# Matching a wanted band gap within films with (100) faces that contain selenium

The band gap of 9 films with (100) faces that contain selenium is to be calculated with r2SCAN in VASP, one candidate at a time, until one meets 0.693 eV within 0.080 eV. The candidates and their mean nearest-neighbour distances, known from earlier calculations, are listed below.

| candidate | crystal structure | film | mean nearest-neighbour distance (Å) |
|---|---|---|---|
| Ga2SeS(100) | Pmn2_1 | 9.3 Å | 2.31 |
| Zn3Se2S(100) | Cmc2_1 | 11.7 Å | 2.36 |
| Pb4TeSeS2(100) | C2/m | 21.1 Å | 2.88 |
| Sn4PbTe4Se(100) | I4/mmm | 8.8 Å | 2.95 |
| Sn4PbSe5(100) | I4/mmm | 8.5 Å | 2.79 |
| Mg2SeS(100) | Pmmn | 3.8 Å | 2.40 |
| Cd5TeSe2S2(100) | I-4m2 | 6.5 Å | 2.58 |
| Zn5SeS4(100) | Imm2 | 3.8 Å | 2.26 |
| NaCuSe(100) | P4/nmm | 10.1 Å | 2.57 |

The choice of candidates was guided by earlier results for films with (100) faces that contain selenium, in which a larger mean nearest-neighbour distance mostly came with a smaller band gap.

The search starts with Zn5SeS4(100), for which the band gap is 3.265 eV.

The value exceeds the target, so the next candidate has a larger mean nearest-neighbour distance. This is Sn4PbTe4Se(100), with 2.95 Å, and it gives 0.646 eV.

This is the crystal that was sought, and the search ends here.